**Identification of a crystal with a given band gap among sheets that contain hafnium**

The question addressed was which of 12 sheets that contain hafnium attains a band gap of 4.740 eV, within 0.080 eV. The band gap was calculated successively for single candidates, using LDA with Quantum ESPRESSO 7.5. The mean nearest-neighbour distance of each candidate is known from earlier calculations and is listed below.

| candidate | form | mean nearest-neighbour distance (Å) |
|---|---|---|
| ZrHfBr2N2 | single layer | 2.3528 |
| Hf4Se5S3 | single layer | 2.5631 |
| HfSnSe2S2 | single layer | 2.5785 |
| Hf2Se3S | single layer | 2.5879 |
| Hf2ReSe3S3 | single layer | 2.4420 |
| ZrHfS6 | single layer | 2.3236 |
| HfS2 | turned 180°, S over S | 2.5048 |
| HfO2 | 3 layers | 2.0777 |
| ZrHfSe10 | single layer | 2.5333 |
| ZrHfN2Cl2 | single layer | 2.2992 |
| HfSe2 | single layer | 2.6409 |
| HfTe2 | single layer | 2.8400 |

Since, for sheets that contain hafnium, a larger mean nearest-neighbour distance has mostly been accompanied by a smaller band gap in earlier results, candidates are chosen with this in view.

The first candidate was HfSnSe2S2, for which a band gap of 0.000 eV was obtained. The value falls short of the target. Accordingly, HfO2, whose mean nearest-neighbour distance is smaller at 2.0777 Å, was calculated next and yielded 4.726 eV. This crystal is therefore the one that was sought, and the search is ended.